# Identification of a crystal with a given mean nearest-neighbour distance among crystals that contain silicon

It was to be determined which of 13 crystals that contain silicon has a mean nearest-neighbour distance of 2.623 Å within 0.030 Å. Candidates were calculated one after the other using MACE 0.3.16 at the MACE-MPA-0 level. The mean atomic mass was available for every candidate in advance and is tabulated below.

| candidate | structure | mean atomic mass (u) |
|---|---|---|
| NbSi4Ge2C3 | P3m1 | 39 |
| W3MoSi8 | P2/m | 73 |
| CoMoSi4 | Cmmm | 45 |
| SiGe9 | R3m | 68 |
| HfSi5C6 | P3m1 | 33 |
| Na2SiSnCO7 | P2_1/m | 26 |
| TiPtSiGe | Pmn2_1 | 86 |
| Si6SnC5 | Pmm2 | 29 |
| CdSiN2 | P-6m2 | 42 |
| VMoSiGe3 | Cm | 65 |
| YScSi3N4O3 | Cmm2 | 27 |
| CoRu3Si8 | Pm-3m | 49 |
| Co4NiSi10 | C2/m | 38 |

For crystals that contain silicon, it was found earlier that the mean nearest-neighbour distance is mostly larger where the mean atomic mass is higher. This trend is used in selecting candidates. HfSi5C6 was calculated first, yielding a mean nearest-neighbour distance of 1.926 Å. A result below the target was obtained, so W3MoSi8 was selected, having a higher mean atomic mass of 73 u. The calculation gave 2.610 Å. This crystal meets the tolerance and is recorded as the result of the search, which required two runs.